To find the strain along [001] under uniaxial stress that brings the density of LaP (rock salt) to 5.051 g/cm³ within 0.005 g/cm³, runs with MACE-MPA-0 in MACE are made at several settings. Runs could be performed at -1.5, -0.75, 0, +0.75 and +1.5 % and at no other settings.

To begin with, a run at 0 % gives 5.077 g/cm³.

The value so far was too high. Since stretching a crystal usually lowers its density, the next run moved to +1.5 %, which gave 5.025 g/cm³.

The last two runs, joined by a straight line, point to about +0.75 %. The closest available setting, +0.75 %, gives 5.051 g/cm³.

At +0.75 %, with 5.051 g/cm³, the target of 5.051 g/cm³ is met.